The task is to find which of 12 crystals of four elements has a mean nearest-neighbour distance of 2.07 Å, within 0.03 Å. The mean nearest-neighbour distance is calculated for one candidate at a time with WC in Quantum ESPRESSO 7.5.

For all candidates the mean atomic mass is available in advance:

\begin{tabular}{lrr}
\hline
candidate & structure & mean atomic mass (u) \\
\hline
ScAgTeS & Pmm2 & 78.1 \\
TiGe2SnO6 & P4mm & 40.8 \\
K2LaAgCl6 & Fm-3m & 53.8 \\
RbLaTi2O6 & P4/mmm & 41.6 \\
ZnIn4CdO8 & F-43m & 54.6 \\
AlGaSbAs & P3m1 & 73.3 \\
YGaCO & P6\_3mc & 46.7 \\
LaScAl2O6 & R32 & 33.4 \\
LaYAl2O6 & R32 & 37.8 \\
Cd4Te2SeS & P3m1 & 102.0 \\
GaInAsP & Pmm2 & 72.6 \\
HfNbMo2C2 & P3m1 & 81.2 \\
\hline
\end{tabular}

Among crystals of four elements, a higher mean atomic mass has mostly been found together with a larger mean nearest-neighbour distance in earlier results. This trend is used to select candidates.

For GaInAsP, the first candidate, the calculated mean nearest-neighbour distance is 2.45 Å.

Too high. Moving to a lower mean atomic mass, the next run is YGaCO (mean atomic mass 46.7 u), with a result of 2.06 Å.

The crystal therefore matches the target, and no further candidates are needed.